**Setting the Fermi velocity of Ta2GeTe (Imm2) by variation of biaxial strain in the (010) plane**

Target: Fermi velocity of Ta2GeTe (Imm2) equal to 3.464 ×10⁵ m/s, within 0.020 ×10⁵ m/s. The biaxial strain in the (010) plane needed is found from PBE calculations in GPAW. The calculations used structures previously relaxed with PBEsol. Calculations can be carried out at -3, -1.5, 0, +1.5 and +3 % and at no other settings.

Run 1, at 0 %: 3.777 ×10⁵ m/s. This is too high. The direction is not known from one run, so a second run is made at −3 %. It gives 3.451 ×10⁵ m/s. This falls within the tolerance, so no further settings were tried. Interpolation between the runs puts the exact value of 3.464 ×10⁵ m/s at about −2.88 %.